Target: a longitudinal speed of sound of 6.792 km/s, within 0.100 km/s, for one of 13 crystals that contain hafnium. Calculations are done one at a time with SevenNet-l3i5 in SevenNet 0.13.0.

For each candidate the table gives the mean atomic mass, which is known beforehand.

```
candidate      structure  mean atomic mass (u)
HfSiGeSnO8          Pmmm                 43.83
HfTiN2              C2/m                 63.59
ZrHfTi2VN5          Imm2                 48.64
HfWCN             P4/mmm                 97.09
ZrHfCN              P3m1                 73.93
HfTiBr6            Fm-3m                 88.22
Hf2TiRuO8             P2                 52.83
Hf2TiC2N           P-3m1                 73.81
HfNbSi2O8             P2                 37.96
HfAl4C4            P-3m1                 37.16
ZrHfPb2O6         P4/mmm                 78.01
HfCo3         Cu3Au type                 88.82
HfGa2Cu2SnO8        Imm2                 49.41
```

Among crystals that contain hafnium, a higher mean atomic mass mostly goes with a lower longitudinal speed of sound, according to earlier results. The choice follows this.

For HfWCN, taken first, the longitudinal speed of sound is 5.263 km/s.

To bring the value up, Hf2TiC2N is chosen (mean atomic mass 73.81 u, lower). Result: 6.420 km/s.

Linear estimate: target at a mean atomic mass near 66.32 u. Of the remaining candidates, HfTiN2 at 63.59 u comes closest. Result: 6.765 km/s.

This crystal fits the target, and the search ends after three runs.